Target: a mean nearest-neighbour distance of 2.1523 Å (within 0.0007 Å) for TiNb4N5 (I4/mmm). The biaxial strain in the (100) plane is varied and each setting is calculated with PBE in the unnamed plane-wave code. The answer is limited to the computed settings, which are -0.5, 0, +0.5 and +1 %.

First run: 0 %, giving 2.1568 Å.

The current result is too high, and stretching a crystal usually moves its atoms apart. The search therefore moves to −0.5 %. This gives 2.1524 Å.

The result meets the target of 2.1523 Å within the tolerance. The search is complete.